There are 14 crystals of two elements. We need one with a minimum direct gap of 2.0 eV within 0.2 eV. Each candidate is run separately with revPBE in GPAW 26.7.0. Structures were not relaxed in these runs. They had been relaxed earlier with PBE.

Candidates and their known mean atomic mass:

\begin{tabular}{lrr}
\hline
candidate & structure & mean atomic mass (u) \\
\hline
CdS & P6\_3mc & 72.2 \\
SiC & P3m1 & 20.0 \\
AlF3 & R-3c & 21.0 \\
SiO2 & P3\_221 & 20.0 \\
Zn3P2 & Ia-3 & 51.6 \\
SnSe2 & Fd-3m & 92.2 \\
ZnS & zinc blende & 48.7 \\
SiO2 & P6\_322 & 20.0 \\
Rh2O3 & R-3c & 50.8 \\
TiC & zinc blende & 29.9 \\
SiGe3 & P6\_3mc & 61.5 \\
WO3 & P4/nmm & 58.0 \\
ZrO2 & P4\_2/nmc & 41.1 \\
SiC3 & P6\_3mc & 16.0 \\
\hline
\end{tabular}

Earlier results on crystals of two elements are used here. In that group, the minimum direct gap is mostly smaller where the mean atomic mass is higher.

First candidate: SiO2 (P3_221). Its minimum direct gap is 6.2 eV. Above target. Next candidate: WO3, whose mean atomic mass is higher at 58.0 u. Result: 0.6 eV. The last two results, on a straight line, point to a mean atomic mass of about 48.5 u. ZnS (48.7 u) is nearest and gives 2.1 eV. The target was 2.0 eV. This crystal meets it, so the search stops.